We searched for the strain along [001] under uniaxial stress at which W2Mo5 (C2/m) had a volume per atom of 15.415 Å³, allowing a deviation of 0.006 Å³. All runs used PBEsol in VASP. We restricted ourselves to -1.5, -1, -0.5 and 0 %, because no calculations could be carried out at any other setting.

At 0 %, the first calculation gave 15.456 Å³. We were too high at this stage. Since stretching a crystal usually gives it more volume, we moved to -0.5 %, on the side that should correct this. That run gave 15.427 Å³.

The last step went the right way but not far enough. We moved further, to -1 %, and got 15.399 Å³. The results for -1 % and -0.5 % lay on either side of the target of 15.415 Å³, but each was outside the tolerance. Because -1 % and -0.5 % were adjacent settings, the search stopped here. The nearest result came from -0.5 %, at 15.427 Å³. Interpolating linearly, we found that the target would be met at about -0.71 %.